The task is to find the biaxial strain in the (100) plane at which the volume per atom of CoPd (C2/m) reaches 12.86 Å³, within 0.01 Å³. Calculations with MEAM in LAMMPS 22 Jul 2025 answer it. The search is limited to -1, -0.5, 0, +0.5 and +1 %. Runs cannot be made at any other setting.

The search starts at 0 %. The result is 12.93 Å³. The value so far is too high. It is known that stretching a crystal usually gives it more volume. The next setting is therefore -1 %. It gives 12.79 Å³. The last two runs suggest, on a straight line, a setting of about -0.50 %. The nearest available one is -0.5 %. At -0.5 %, the value is 12.86 Å³. The target is met. The search ends here, after three runs.